Determining the biaxial strain in the (0001) plane needed for a given density of states near the Fermi level of TaSe2 (R-3m)

We wish to determine the biaxial strain in the (0001) plane that brings the density of states near the Fermi level of TaSe2 (R-3m) to 0.56 states/eV per atom, to within 0.01 states/eV per atom. The calculations are made in VASP 6.6.1 with r2SCAN+D3(BJ). The calculations can be carried out only at the following settings: -1.6, -0.8, 0, +0.8 and +1.6 %.

We begin at -0.8 % and obtain 0.51 states/eV per atom.

The result falls short of the target. With only one point, the right direction is unknown, so a second calculation follows at +0.8 %. It gives 0.56 states/eV per atom. This is within the tolerance of the target, so the search ends here after two runs.